### Finding the thickness of a film with (11-20) faces that gives Al2InN3 (P3m1) a chosen surface energy

Runs with PET-MAD-S 1.6 in UPET 0.3.1 are used to find the thickness of a film with (11-20) faces that brings the surface energy of Al2InN3 (P3m1) to 1.742 J/m², within 0.005 J/m². Calculations are available only at 4.9, 6.5, 8.1 and 9.8 Å.

The first result, at 4.9 Å, is 1.901 J/m².

At the first setting, which lies at one end of those available, the value is too high. It follows that the next candidate is 8.1 Å. This run gives 1.744 J/m².

The result is within the tolerance, and no further run is needed.